Picking a crystal by band gap among crystals that contain selenium

Here's a search through 16 crystals that contain selenium for a band gap of 1.199 eV (tolerance 0.050 eV). Each band gap is a PBEsol+D3(BJ) calculation in SIESTA, done one candidate at a time. Structural relaxation was done separately, with r2SCAN+D3(BJ), before any of these values were calculated. The mean atomic mass is already known for every candidate:

| candidate | structure | mean atomic mass (u) |
|---|---|---|
| GaInSe2 | P-6m2 | 85.62 |
| AlSe | C2/m | 52.98 |
| Hg3AsSe3SI | P6_3mc | 119.17 |
| In2SeS | Cm | 85.17 |
| AlSe | P6_3/mmc | 52.98 |
| Al4TeSe2S | P3m1 | 53.19 |
| BiSbTe2Se | P2/m | 132.98 |
| Ga4TeSe2S | P3m1 | 74.56 |
| Ga4SeS3 | Cm | 56.76 |
| Ga2SeS | P-3m1 | 62.62 |
| InSe | P6_3/mmc | 96.90 |
| In2TeSe | R3m | 109.05 |
| GaIn3Se2S2 | R3m | 79.53 |
| AlIn7Se8 | Cm | 91.41 |
| In4TeSe2S | P3m1 | 97.11 |
| Ga7InSe7S | P3m1 | 74.23 |

The earlier results for crystals that contain selenium point to a trend: a higher mean atomic mass mostly goes along with a smaller band gap. That's what guides the choice here.

The first calculation is for GaIn3Se2S2. It gives 0.501 eV. The value falls short, so the search moves to a lower mean atomic mass. AlSe (C2/m), with 52.98 u, comes out at 1.191 eV. This one meets the target of 1.199 eV, so the search ends here after two runs.